The goal is to find the biaxial strain in the (001) plane that brings the strain normal to the plane of Y5Ni2Bi (I4/mcm) to −3.00 %, with a tolerance of 0.40 %. Each run is a PBEsol calculation in VASP 6.6.1. Keep in mind that runs exist for -2.4, -1.2, +1.2 and +2.4 % only.

The calculation at −2.4 % comes out at 4.22 %. So far the value is too high. Since a crystal that is stretched in a plane usually gets thinner across it, the next run uses +1.2 %, which gives −1.61 %.

A linear estimate based on the last two runs points to about +2.1 %. We take the nearest available setting, +2.4 %, which gives −2.98 %. This is within the tolerance, so the search ends here.